Here we search for the pressure that gives ZnTe (wurtzite) a density of 5.83 g/cm³, to within 0.04 g/cm³. The calculations are done with PBEsol, using VASP. The settings available to us are limited to 0, 2, 4 and 6 GPa, so the search has to stay within these values.

The first run, at 0 GPa, gives 5.73 g/cm³. Let us use what we know from physics. The current value is too low, and pressure raises the density. That points us toward 2 GPa, and the calculation gives 5.95 g/cm³. Here no available setting gives the target. The neighbouring settings 0 GPa and 2 GPa give results on either side of 5.83 g/cm³, yet both fall outside the tolerance. The nearest result comes from 0 GPa, which gives 5.73 g/cm³. If we draw a straight line between the two results, it meets the target at about 0.9 GPa.